# Selecting from crystals of space group P3m1 by minimum optical phonon frequency

We search 10 crystals of space group P3m1 for one with a minimum optical phonon frequency of 45.1 cm⁻¹ (to within 2.0 cm⁻¹), calculating candidates one by one with LDA in the unnamed plane-wave code. The table below gives the known mean atomic mass of every candidate.

| candidate | mean atomic mass (u) |
|---|---|
| Al2GaP3 | 36.1 |
| GaInN2 | 53.1 |
| TiSiC2 | 25.0 |
| GaAlN2 | 31.2 |
| Mg8Te2Se3S3 | 48.9 |
| GaInP2 | 61.6 |
| Hg8Te2Se3S3 | 137.1 |
| Ta2GeC | 111.6 |
| AlAgS2 | 49.7 |
| GaInAs2 | 83.6 |

For crystals of space group P3m1, earlier results suggest that the minimum optical phonon frequency is mostly lower where the mean atomic mass is higher, and the search follows this trend.

TiSiC2 comes first, and its minimum optical phonon frequency is 61.1 cm⁻¹. The result is above the target. Next is Al2GaP3, with a higher mean atomic mass of 36.1 u, giving 81.3 cm⁻¹. For Al2GaP3, the value went the wrong way despite its mean atomic mass, which shows that other factors matter too. The search goes on. To bring the value down, the search moves to a higher mean atomic mass and takes GaInP2 (61.6 u), which gives 45.6 cm⁻¹. That matches the target of 45.1 cm⁻¹, so this is the crystal sought.